# Searching crystals of four elements for a wanted mean nearest-neighbour distance

I looked for a mean nearest-neighbour distance of 2.323 Å, within 0.030 Å, among 12 crystals of four elements. Each candidate was calculated in turn, using PBEsol in VASP 6.6.1. These are the known mean atomic masses of the candidates:

| candidate | mean atomic mass (u) |
|---|---|
| ZrGePb2N4 (Cm) | 79.3 |
| Li2Mn3FeO8 (R3m) | 25.9 |
| Al5InSb2As4 (C222) | 66.1 |
| Zn2BeTeSe2 (P3m1) | 70.9 |
| Ta2WCN2 (Pm) | 97.6 |
| Ba3Sr3Sn2S2 (P-4m2) | 97.6 |
| Co3Pd2RuSi3 (Amm2) | 63.9 |
| Al2GaSbP2 (P3m1) | 51.2 |
| La2FeCoO6 (C2/c) | 48.9 |
| Cr4FeRu3N2 (I4/mmm) | 59.5 |
| Ga4InAs2P3 (P1) | 63.6 |
| SmFeNiSn2 (I-4m2) | 100.5 |

Earlier results for crystals of four elements show that those with a higher mean atomic mass mostly have a larger mean nearest-neighbour distance. I used that to pick the next candidate.

1. First up was Al5InSb2As4. The result was 2.521 Å.
2. Too high. Next was La2FeCoO6, with a lower mean atomic mass of 48.9 u. The result was 2.014 Å.
3. A straight line through the two latest results hits the target at a mean atomic mass of about 59.4 u. The best match left is Cr4FeRu3N2, at 59.5 u, and it gave 2.033 Å.
4. That is too low, so I picked a crystal with a higher mean atomic mass: Co3Pd2RuSi3, at 63.9 u. It gave 2.308 Å.

That matches 2.323 Å within the tolerance. This is the one. It took four runs.